## Finding a wanted surface energy among films with (11-20) faces

Using UPET with PET-OMat-S, we go through 8 films with (11-20) faces, one at a time, to find a surface energy of 1.99 J/m² within 0.08 J/m². Here is the mean nearest-neighbour distance of each candidate, as found in earlier calculations.

| candidate | crystal structure | film | mean nearest-neighbour distance (Å) |
|---|---|---|---|
| La3LuO6(11-20) | P3m1 | 3.9 Å | 2.186 |
| Li2ICl(11-20) | R-3m | 8.0 Å | 2.450 |
| MoP(11-20) | WC type | 4.8 Å | 2.389 |
| CaAl2SiPb(11-20) | P3m1 | 8.7 Å | 2.666 |
| Al2Ga2SbAs3(11-20) | R3m | 10.4 Å | 2.496 |
| ZnCdSeS(11-20) | R3m | 10.0 Å | 2.453 |
| TiNbInC(11-20) | P-6m2 | 6.3 Å | 2.295 |
| V2C(11-20) | CdI2 type | 7.2 Å | 1.979 |

In earlier results for films with (11-20) faces, mean nearest-neighbour distance and surface energy mostly move in opposite directions: a larger mean nearest-neighbour distance tends to mean a lower surface energy.

The search begins with Li2ICl(11-20), which gives 0.08 J/m². That is too low, so the next candidate should have a smaller mean nearest-neighbour distance: V2C(11-20), with 1.979 Å. It gives 3.36 J/m². Linear estimate from the last two results: a mean nearest-neighbour distance of about 2.176 Å. The nearest remaining candidate is La3LuO6(11-20), with 2.186 Å, and it gives 0.81 J/m². This search ends without a hit. The guiding rule, together with the three runs made, suggests a mean nearest-neighbour distance somewhere from 1.979 Å to 2.186 Å, yet every candidate left to try sits outside that range. The nearest value came from La3LuO6(11-20), at 0.81 J/m².